### The band gap of crystals of space group P3m1 that contain sulfur: a search for a target value

Which of 10 crystals of space group P3m1 that contain sulfur has a band gap of 2.320 eV, within 0.060 eV? To find out, the band gap is calculated for one candidate at a time with AM05 in Quantum ESPRESSO 7.5. The structures used here were not relaxed with the same method but had been relaxed beforehand with PBEsol.

The mean atomic mass is already known for every candidate, and the table below lists it.

| candidate | mean atomic mass (u) |
|---|---|
| Zn4SeS3 | 54.6 |
| Zn2CdHgS4 | 71.5 |
| ZnCdSeS | 72.2 |
| ZnPbSeS | 95.9 |
| Zn4TeS3 | 60.7 |
| Hg4TeS3 | 128.3 |
| CdZnS2 | 60.5 |
| Cd6TeSe4S | 95.8 |
| MgZn3S4 | 43.6 |
| Cd4TeS3 | 84.2 |

Since earlier results for crystals of space group P3m1 that contain sulfur show that a higher mean atomic mass mostly goes with a smaller band gap, the mean atomic mass of each candidate serves as a guide in choosing which one to try.

We start with ZnPbSeS, for which the calculation gives 0.765 eV. The result falls short of the target. We therefore choose Zn4SeS3, with its lower mean atomic mass of 54.6 u, and the calculation gives 1.594 eV. Because the last value is too low, the next candidate should have a lower mean atomic mass. MgZn3S4, at 43.6 u, is chosen and yields 2.304 eV. This is within the tolerance around the target of 2.320 eV, so the crystal sought has been found.